**SiPbO3 (cubic perovskite): minimum direct gap as controlled by biaxial strain in the (001) plane**

The aim is to find the biaxial strain in the (001) plane at which SiPbO3 (cubic perovskite) has a minimum direct gap of 2.323 eV (tolerance 0.040 eV). Calculations were run with PBEsol in the unnamed plane-wave code. The available settings are limited to -4.5, -3, -1.5 and 0 %.

At 0 %, the starting point, the result is 3.100 eV. The first run used a setting at one end of the available range, and its value was too high. Only settings on one side therefore remain, and the next is −3 %, which gives 2.620 eV.

The last two runs, joined by a straight line, point to about −4.9 %. Taking the nearest available setting, −4.5 %, gives 2.349 eV. This meets the target within the tolerance, and the search finished after three runs.

All of the runs described above are given in the following table, in the order in which they were made.

| strain (%) | minimum direct gap (eV) |
|---|---|
| 0 | 3.100 |
| −3 | 2.620 |
| −4.5 | 2.349 |